**Searching crystals that contain chlorine for a wanted band gap**

Of 11 crystals that contain chlorine, I want the one whose band gap is 4.7 eV, within 0.1 eV. Calculations with r2SCAN+rVV10 in the unnamed plane-wave code are done for one candidate at a time.

Below, the candidates are listed with their volume per atom, taken from earlier calculations.

| candidate | structure | volume per atom (Å³) |
|---|---|---|
| KCl | rock salt | 30.35 |
| YCl | R-3m | 27.71 |
| CoCl2 | CdI2 type | 20.45 |
| CoCl2 | R-3m | 20.52 |
| YBeCl5 | P4/mmm | 21.56 |
| Cs2RbCl3 | R-3m | 40.29 |
| ScCl3 | R-3 | 25.56 |
| YCuCl4 | I-4 | 21.89 |
| CrCl3 | R-3 | 22.09 |
| MnCl2 | R-3m | 22.59 |
| SrCl2 | R3m | 30.82 |

For crystals that contain chlorine, earlier results suggest that a larger volume per atom mostly goes with a larger band gap, and the choice of candidates follows this.

Starting with CoCl2 (CdI2 type), the band gap is 1.5 eV.

Too low, so I pick SrCl2, whose volume per atom is larger at 30.82 Å³. Its result is 4.8 eV.

With this, the crystal that meets the target of 4.7 eV is found, and the search ends.